### Finding the pressure at which K2AgSbBr6 (Fm-3m) reaches a given mean nearest-neighbour distance

Our task is to locate the pressure that brings the mean nearest-neighbour distance of K2AgSbBr6 (Fm-3m) to 2.941 Å, within 0.006 Å, by means of r2SCAN calculations in VASP. The admissible settings for a run are 0, 1, 2, 3 and 4 GPa. No other values can be treated.

The calculation at 4 GPa, our starting point, gives 2.884 Å.

We know from physics that pressure usually brings the atoms closer together. With the present value too low, the appropriate next setting is 2 GPa, and the calculation there gives 2.937 Å. This agrees with the target within the tolerance, and the search concludes.